Among 13 tin-doped crystals, we look for a substitution energy of 0.42 eV, within 0.06 eV. The substitution energy of each candidate is calculated in turn, with PET-MAD-S 1.6 in UPET.

Before starting, it helps to look at what is already known. The change in volume per atom of each candidate has been calculated before and is given below.

<table>
<tr><th>candidate</th><th>crystal structure</th><th>defect</th><th>change in volume (%)</th></tr>
<tr><td>KTiPBr2</td><td>P-6m2</td><td>Sn-doped, cell of 35 atoms</td><td>3.0</td></tr>
<tr><td>GaInN2</td><td>Cm</td><td>Sn-doped, cell of 36 atoms</td><td>1.6</td></tr>
<tr><td>Bi</td><td>R-3m</td><td>Sn-doped, cell of 32 atoms</td><td>−0.6</td></tr>
<tr><td>GaSb</td><td>zinc blende</td><td>Sn-doped, cell of 32 atoms</td><td>0.0</td></tr>
<tr><td>SiGe</td><td>Iba2</td><td>Sn-doped, cell of 32 atoms</td><td>1.6</td></tr>
<tr><td>MgZn3CdO5</td><td>R3m</td><td>Sn-doped, cell of 40 atoms</td><td>0.3</td></tr>
<tr><td>AlGaBi2</td><td>P-4m2</td><td>Sn-doped, cell of 32 atoms</td><td>1.5</td></tr>
<tr><td>GaCuS2</td><td>R-3m</td><td>Sn-doped, cell of 28 atoms</td><td>2.4</td></tr>
<tr><td>LaCuSi</td><td>P6_3/mmc</td><td>Sn-doped, cell of 24 atoms</td><td>2.0</td></tr>
<tr><td>GaAlN2</td><td>Pmn2_1</td><td>Sn-doped, cell of 32 atoms</td><td>1.8</td></tr>
<tr><td>AlGaO3</td><td>R3c</td><td>Sn-doped, cell of 40 atoms</td><td>3.0</td></tr>
<tr><td>NiPt5SiGe3</td><td>Amm2</td><td>Sn-doped, cell of 30 atoms</td><td>1.4</td></tr>
<tr><td>AlInSbP</td><td>P3m1</td><td>Sn-doped, cell of 36 atoms</td><td>0.4</td></tr>
</table>

We can use what is known about tin-doped crystals. In earlier results, those with a larger change in volume per atom mostly had a higher substitution energy, and we choose the next candidate accordingly.

Our first calculation is for Sn-doped KTiPBr2, with a result of 1.23 eV. Since we are above the target, we move to a smaller change in volume per atom. The candidate is Sn-doped GaCuS2 (2.4 %), and it gives 0.72 eV. From the last two results, a straight line suggests a change in volume per atom of roughly 2.0 %. Among the candidates still open, Sn-doped LaCuSi is closest with 2.0 %. It gives 0.24 eV. After three runs, the search ends without a match. The results so far, together with the rule that guided the search, place the wanted crystal at a change in volume per atom between 2.0 % and 2.4 %, but none of the untried candidates falls in that range. The closest result was that of Sn-doped LaCuSi, at 0.24 eV.